**Maximum zone-centre phonon frequency without LO shift of crystals of the CsCl type: search for a target value**

Calculations with r2SCAN+rVV10 in the unnamed code determine the maximum zone-centre phonon frequency without LO shift of 8 crystals of the CsCl type, one at a time, until one comes to 326 cm⁻¹, within 9 cm⁻¹. The following values of mean nearest-neighbour distance come from earlier calculations on the candidates.

| candidate | mean nearest-neighbour distance (Å) |
|---|---|
| ScAg | 2.946 |
| GdAg | 3.141 |
| CdAg | 2.876 |
| AlRh | 2.573 |
| LiAg | 2.697 |
| AlRu | 2.577 |
| AlIr | 2.586 |
| LaAg | 3.282 |

Earlier results for crystals of the CsCl type show that those with a larger mean nearest-neighbour distance mostly have a lower maximum zone-centre phonon frequency without LO shift. This trend guided the choice of candidates.

The first candidate is CdAg, with a maximum zone-centre phonon frequency without LO shift of 137 cm⁻¹. The result falls short of the target. AlRu, whose mean nearest-neighbour distance is smaller at 2.577 Å, follows and gives 328 cm⁻¹. AlRu yields 328 cm⁻¹ and ends the search after two runs.